### Crystals that contain oxygen screened for a target minimum direct gap

Among 13 crystals that contain oxygen, the task is to find one with a minimum direct gap of 3.50 eV, within 0.10 eV. The minimum direct gap is calculated with PBE0+D3(BJ)-ATM in the unnamed plane-wave code, one candidate at a time. All calculations used structures that had been relaxed beforehand with r2SCAN.

The following table gives the mean atomic mass of every candidate. These values are known beforehand.

```
candidate,structure,mean atomic mass (u)
SiGeO4,P6_3mc,27.5
Ba2NbInO6,P4/mmm,57.8
SnSiO4,P6_3mc,35.1
Mg4HfSiO8,F-43m,30.8
Mg4TiSiO8,F-43m,21.5
Sc3ZnGaCdO8,R3m,36.5
Mg4SiGeO8,F-43m,23.3
Zr4GeO10,Immm,39.8
Sc2TaVO8,I-4,37.5
NbVO5,Cm,32.0
Mg4SiSnO8,F-43m,26.6
Zr4TiO10,Immm,38.2
TiSiO4,P6_3mc,23.3
```

Earlier results for crystals that contain oxygen show that those with a higher mean atomic mass mostly have a smaller minimum direct gap. This guides the choice of candidates. Starting with Sc2TaVO8, the calculated minimum direct gap is 4.86 eV. The result is above the target. We therefore move to a crystal with a higher mean atomic mass, namely Zr4TiO10 (38.2 u), which gives 4.23 eV. This is too high, so the next candidate has a higher mean atomic mass: Zr4GeO10, whose mean atomic mass is 39.8 u. It gives 3.46 eV. The result lies within the tolerance, which makes this the crystal the search set out to find.